Which of 12 crystals of three elements has an effective electron mass of 0.542 mₑ, within 0.040 mₑ? Candidates are calculated one at a time with LDA using SIESTA.

The following values of the minimum direct gap were calculated earlier. There is one per candidate.

```
candidate,structure,minimum direct gap (eV)
Zn3TeS2,P3m1,0.35
SnSiO4,P321,2.05
LiNbO3,C2/m,3.38
ZrCoBi,half-Heusler,1.74
MgZn3S4,Pmm2,2.50
CaP2C,R-3m,0.51
RbInTe2,I4/mcm,1.17
BaTiO3,cubic perovskite,1.86
Pb3SO6,Cmcm,2.27
ZrHfO4,Pban,4.17
ZnBeS2,P-6m2,1.80
ZrHf2S6,R-3,1.30
```

Among crystals of three elements, a larger minimum direct gap usually goes with a larger effective electron mass. The search uses this to pick the next candidate.

The first candidate is RbInTe2. Its effective electron mass comes out as 0.248 mₑ.

The value falls short of the target. The search moves to a larger minimum direct gap. BaTiO3 has 1.86 eV and gives 0.525 mₑ.

The result is within the tolerance of the target. This crystal is the answer, found after two runs.